Out of 13 crystals that contain oxygen, the goal is one with a mean nearest-neighbour distance of 1.60 Å, within 0.02 Å. Candidates are calculated one after another with rigid-ion Morse in LAMMPS 22 Jul 2025. The mean atomic mass is already known for every candidate, as listed below.

| candidate | structure | mean atomic mass (u) |
|---|---|---|
| MgZnO2 | Pmn2_1 | 30.42 |
| Si3SnO8 | P2/m | 27.58 |
| ZnCr4CoO8 | F-43m | 32.88 |
| SrCaZr2O6 | Fm-3m | 40.61 |
| ZrSi3O8 | Fmm2 | 25.29 |
| Si2GeSnO8 | Imm2 | 31.29 |
| Zn2Al2O5 | P6_3/mmc | 29.41 |
| SrSnO3 | Imma | 50.87 |
| Ca2ZrSnO6 | I4/m | 38.61 |
| Al2O3 | Pna2_1 | 20.39 |
| Mg2Zn2SiGeO8 | Imm2 | 29.15 |
| TiCo2SnO6 | R3 | 38.04 |
| SiO2 | P6_222 | 20.03 |

What helps in picking candidates is that, for crystals that contain oxygen, earlier results mostly pair a higher mean atomic mass with a larger mean nearest-neighbour distance.

For TiCo2SnO6, the first one tried, the mean nearest-neighbour distance is 1.98 Å. We are above the target, so I chose Al2O3, which has a lower mean atomic mass (20.39 u). The calculation gives 1.76 Å. To bring the value down, the next candidate needs a lower mean atomic mass. That is SiO2, with 20.03 u, which gives 1.60 Å. So this crystal is the one, found after three runs.